This section determines, by PBEsol calculations in GPAW 26.7.0, the pressure for which the maximum zone-centre phonon frequency without LO shift of ScAlO3 (R3c) is 714.8 cm⁻¹, within 2.0 cm⁻¹. The admissible settings for a run are limited to 0, 2, 4 and 6 GPa.

A first calculation at 0 GPa gives a value of 698.5 cm⁻¹. The value from the first run was too low, and that run already used an extreme setting. So the search can only go one way. 2 GPa comes next and gives 710.0 cm⁻¹. The last step went the right way but not far enough, so the next run is made further on, at 4 GPa. It gives 721.5 cm⁻¹. For 2 GPa the result was 710.0 cm⁻¹, the closest obtained to the target of 714.8 cm⁻¹. It nevertheless lies outside the tolerance, as does the result for the other neighbouring setting, and no setting between 2 GPa and 4 GPa is available. Linear interpolation between them gives about 2.8 GPa.